Here we go through 14 crystals of space group Fm-3m, calculating the transverse speed of sound of one at a time with PET-OMAD-S in UPET, until one reaches 1.39 km/s within 0.08 km/s.

For guidance, the table below gives the known mean atomic mass of each candidate.

<table>
<tr><th>candidate</th><th>mean atomic mass (u)</th></tr>
<tr><td>Cs2NaYF6</td><td>49</td></tr>
<tr><td>WMo3</td><td>118</td></tr>
<tr><td>VMo3</td><td>85</td></tr>
<tr><td>Pd6SnPb</td><td>121</td></tr>
<tr><td>VCr3</td><td>52</td></tr>
<tr><td>Cr3W</td><td>85</td></tr>
<tr><td>Sr6BiAsN2</td><td>84</td></tr>
<tr><td>Cs2InAgBr6</td><td>97</td></tr>
<tr><td>Rb2InAgBr6</td><td>87</td></tr>
<tr><td>Sr6HfO8</td><td>55</td></tr>
<tr><td>K2SeBr6</td><td>71</td></tr>
<tr><td>BaSrPb6</td><td>184</td></tr>
<tr><td>Ba2YTaO6</td><td>64</td></tr>
<tr><td>Ba2HfTiO6</td><td>60</td></tr>
</table>

For crystals of space group Fm-3m, earlier results suggest that as the mean atomic mass rises, the transverse speed of sound tends to fall. That helps in choosing which candidate to try. We start with Rb2InAgBr6, which gives 1.52 km/s. The result is above the target. Next is Cs2InAgBr6, with a higher mean atomic mass of 97 u, which gives 1.44 km/s. This crystal meets the target of 1.39 km/s, so the search stops after two runs.